## A crystal with a chosen minimum optical phonon frequency among crystals of space group I-4m2

Among 14 crystals of space group I-4m2, we look for one with a minimum optical phonon frequency of 49.4 cm⁻¹, within 3.0 cm⁻¹. Each candidate is calculated in turn with PBEsol in VASP.

Known from earlier work, the bulk modulus of each candidate is shown below.

```
candidate   bulk modulus (GPa)
Al3Ga2As4P               74.13
MgHg2S3                  59.03
Cd2HgTe3                 41.64
Si5Sn                    81.38
HfPtRuSi2               215.72
Zn5TeSe2S2               66.43
Al5Sb2P3                 70.92
GaIn2N3                 149.09
BaMgGa3                  47.99
KLiMgTe2                 20.01
ZrSi2SnO8               208.93
SrCuPdGe2                86.52
Zn4CdSe3S2               67.34
Ga2InAs2P                68.19
```

Previous work on crystals of space group I-4m2 shows that their bulk moduli and minimum optical phonon frequencies mostly increase together, which guides the selection.

Starting with Ga2InAs2P, we obtain a minimum optical phonon frequency of 54.8 cm⁻¹.

This is too high, so a crystal with a lower bulk modulus is next: MgHg2S3, with 59.03 GPa. It gives 25.6 cm⁻¹.

Since the value falls short of the target, Zn4CdSe3S2 follows, with a higher bulk modulus of 67.34 GPa. It yields 42.2 cm⁻¹.

No crystal meeting the condition was found in three runs. Taken together with the guiding rule, the results narrow the wanted bulk modulus to the interval between 67.34 GPa and 68.19 GPa. The untried candidates all lie outside it, so the search ends. The closest value obtained was 54.8 cm⁻¹, for Ga2InAs2P.